This section describes a search for the share of Ge replaced by Si that brings the band gap of Ge3Sn3N8 (Imm2) to 1.5 eV, within a tolerance of 0.1 eV. All runs used GLLB-SC in GPAW 26.7.0. The geometries entering these calculations come from a prior relaxation with HSE06. Only the settings 0, 33.3, 66.7 and 100 % are accessible in these calculations.

We started at 66.7 %, which gives 2.5 eV. The value is above the target. Since one run alone cannot tell us which way to go, we tried 33.3 % next and obtained 1.8 eV. This moved toward the target but fell short of it. Going further, to 0 %, gives 1.5 eV. The result falls within the tolerance, which completes the search after three runs.